Searching among crystals that contain sulfur for a given minimum direct gap

Which of 13 crystals that contain sulfur has a minimum direct gap of 1.026 eV, within 0.060 eV? The minimum direct gap is calculated with PBE+D3(BJ) in SIESTA 5.4.2, one candidate at a time. Values of the formation energy from earlier calculations are given below for all candidates.

| candidate | formation energy (eV/atom) |
|---|---|
| Bi2S2ICl (Pmn2_1) | -0.8997 |
| Ag2Bi2SO3 (Imm2) | -0.5880 |
| Li2Bi2SO3 (Imm2) | -1.2344 |
| Na2Bi2SO3 (Imm2) | -1.1966 |
| Sn4Se3S5 (Pm) | -0.5035 |
| In4TeSeS2 (P3m1) | -0.4855 |
| AlGaIn2S6 (P-6m2) | -0.7902 |
| GaInS2 (P-3m1) | -0.6544 |
| Ga4TeSe2S (P3m1) | -0.5283 |
| GeSnSe3S (Cm) | -0.3165 |
| CdHgS2 (P3m1) | -0.5046 |
| SiS2 (I-42d) | -0.8631 |
| AlAgS2 (P3m1) | -0.8365 |

Among crystals that contain sulfur, a higher formation energy has mostly gone with a smaller minimum direct gap in earlier results. The choice of candidates follows this. The first candidate is AlAgS2. Its minimum direct gap comes out as 1.855 eV. A value above the target calls for a higher formation energy. The choice is Ga4TeSe2S, whose formation energy is -0.5283 eV/atom, and its result is 0.396 eV. A straight line through the last two results puts the target at a formation energy of about -0.6614 eV/atom. Of the remaining candidates, GaInS2 is nearest, with -0.6544 eV/atom. It gives 1.083 eV. The target is reached with GaInS2, at 1.083 eV, after three runs.